The search covers 13 crystals of space group Amm2. The goal is a band gap of 2.06 eV, within 0.10 eV. One by one, candidates get a PBEsol calculation in GPAW. A separate method, r2SCAN, was used earlier to relax the crystal structures.

One property is known from the start: the mean atomic mass. The table lists it for every candidate.

| candidate | mean atomic mass (u) |
|---|---|
| MgSiP2O8 | 20 |
| PbZrO3 | 69 |
| Ni2Pd4Ge3 | 85 |
| MgSiSb2O8 | 35 |
| Sc6AlGa2InN10 | 35 |
| ZrSiPb2O6 | 63 |
| Cu8SbAs3 | 71 |
| Al4As3P | 45 |
| KScHf2O6 | 54 |
| SiGe4SnPb2 | 106 |
| Ti2TaPd3Ge3 | 90 |
| MgSiAs2O8 | 28 |
| PtWMoSi3 | 93 |

The choice follows a trend seen in earlier results for crystals of space group Amm2. In these crystals, the band gap mostly falls as the mean atomic mass rises. A higher mean atomic mass usually means a smaller band gap.

We start with Cu8SbAs3. The result is 0.00 eV. To bring the value up, we need a lower mean atomic mass. MgSiAs2O8 has 28 u and gives 2.07 eV. The search ends with MgSiAs2O8. Its value of 2.07 eV matches the target of 2.06 eV.